**Al2Au (antifluorite): adjusting the biaxial strain in the (001) plane to match a given volume per atom**

Here is a search problem. For Al2Au (antifluorite), at which biaxial strain in the (001) plane does the volume per atom come to 17.545 Å³ within 0.020 Å³? The runs use LDA in GPAW. The available settings are limited to -1, 0, +1 and +2 %.

As a starting point we take +2 %, which gives 17.949 Å³. So far the result is too high. Here it helps that stretching a crystal usually gives it more volume. Following that, we move to +1 %, which gives 17.801 Å³.

The last two runs define a straight line that meets the target at around -0.7 %. At -1 %, the closest setting, we get 17.545 Å³. That is close enough to the target of 17.545 Å³, and we can stop.